The aim is to establish, by PET-MAD-S 1.6 calculations in UPET 0.3.1, the biaxial strain in the (001) plane at which the volume per atom of BaTiAg2Se4 (I222) equals 26.695 Å³ to within 0.060 Å³. Runs are limited to -2, -1, 0, +1 and +2 %, and no intermediate settings are available.

Starting at 0 %, the value obtained is 27.192 Å³.

Because stretching a crystal usually gives it more volume, a value that is too high points towards -2 %. That setting is run next and yields 26.706 Å³. This is within tolerance of the target, so the search ends after two runs.